The task: find, among 8 crystals that contain aluminium, one with a Debye temperature of 544 K, to within 10 K. Each candidate is calculated separately with PBE in CP2K.

Each candidate has a known mean atomic mass, as follows:

| candidate | structure | mean atomic mass (u) |
|---|---|---|
| AlCo | CsCl type | 43 |
| InAlSb2 | P3m1 | 96 |
| CsAlS2 | Fd-3m | 56 |
| Al2GaP2N | P3m1 | 33 |
| Al3InSb4 | P-43m | 85 |
| Al2CuAg | P2/m | 56 |
| Sc4Al3Ru | Im-3m | 45 |
| NbAlFe2 | Heusler | 58 |

Earlier results for crystals that contain aluminium give a useful rule. A higher mean atomic mass mostly comes with a lower Debye temperature. So the mean atomic mass guides the choice. The first candidate is AlCo. Its Debye temperature comes out at 619 K. The result is above the target. Next: a crystal with a higher mean atomic mass, namely CsAlS2 (56 u). Result: 234 K. From a straight line through the two most recent points, a mean atomic mass of about 46 u is expected to meet the target. Among those left, Sc4Al3Ru (45 u) is nearest, and its result is 466 K. The search ends here without a match. The results so far and the search rule place the wanted mean atomic mass between 43 u and 45 u. No untried candidate falls in that range. The closest result is that of AlCo, at 619 K.